Tuning the density of CaHfTe3 (Pnma) by share of Hf replaced by Zr

The question is at which share of Hf replaced by Zr the density of CaHfTe3 (Pnma) reaches 5.843 g/cm³, within 0.050 g/cm³. We answer it with PBEsol calculations in CP2K. For this question, only the settings 0, 25, 50, 75 and 100 % are open to us in the runs.

At 25 %, the first calculation gives 6.364 g/cm³. The value is above the target. A single run does not show the direction, so we try 0 % next and obtain 6.622 g/cm³. The last two runs, joined by a straight line, point to roughly 75 %. At 75 %, the nearest setting available, the result is 5.854 g/cm³. With this, the target of 5.843 g/cm³ is met within the tolerance, and the search stops.